Let's find, for HfTiSi2Ge2 (C2), the strain along [001] under uniaxial stress at which the uniaxial stress is -2.90 GPa, allowing 0.30 GPa either way. The calculations are done with SevenNet-0 in SevenNet. Here the choice is fixed in advance: a run is possible at -1.6, -0.8, +0.8 and +1.6 % and at no other setting.

Our first run is at +0.8 %, and it returns 1.34 GPa.

Here is the reasoning. The value is too high, and more stretching needs more tensile stress. Following that, we pick -0.8 % and get -1.44 GPa.

From a linear estimate based on the last two runs, the target should be near -1.64 %, so the next run is at -1.6 %, the nearest available, giving -2.93 GPa.

That is within the tolerance, so we stop.